**Finding the pressure that gives SiGe (P1) a chosen volume per atom**

For SiGe (P1), I searched for the pressure that gives a volume per atom of 18.763 Å³ within 0.100 Å³, using calculations with AM05 in SIESTA 5.4.2. The settings available to me were 0, 2.5, 5 and 10 GPa, and no others.

My first run, at 0 GPa, gave 19.357 Å³.

Because pressure lowers the volume per atom, and my value was too high, I tried 5 GPa next and obtained 18.196 Å³.

The straight line through the two most recent points meets the target at about 2.6 GPa, so I chose 2.5 GPa as the nearest possible setting. This gave 18.727 Å³.

Since this lies within the tolerance, I took it as the final result and stopped.